# Target Young's modulus among crystals of three elements

Using PET-OMat-S in UPET, we look through 13 crystals of three elements one by one for a Young's modulus of 78.22 GPa, within 10.00 GPa.

The table below lists the volume per atom for each candidate, taken from earlier calculations.

```
candidate	volume per atom (Å³)
Co9CuAg2 (Pm)	12.121
CoNiCu2 (P4mm)	11.296
KMgP (P4/nmm)	25.401
InNi2Bi (Pmn2_1)	17.749
TiAlW (Fmm2)	16.077
CdCo2O3 (I-4m2)	13.689
Hf3TiN2 (Cc)	14.786
Cs2PtCl6 (Fm-3m)	32.914
PdPt2Te3 (Cmc2_1)	22.296
Ti2AlMo (P4/mmm)	16.204
Hf2RuN3 (I4/mmm)	11.245
FePtB2 (Pmc2_1)	9.452
Co3Ir3W2 (Amm2)	13.381
```

Earlier results for crystals of three elements show that those with a larger volume per atom mostly have a lower Young's modulus, which guides the choice.

Starting with Ti2AlMo, the result is 149.10 GPa.

This is above the target, so we move to a crystal with a larger volume per atom, namely PdPt2Te3 (22.296 Å³), which gives 37.17 GPa.

From a straight line through the last two results, the volume per atom we want is about 20.062 Å³. The nearest remaining candidate is InNi2Bi (17.749 Å³), giving 77.55 GPa.

That makes this the crystal we were after, and the search is complete.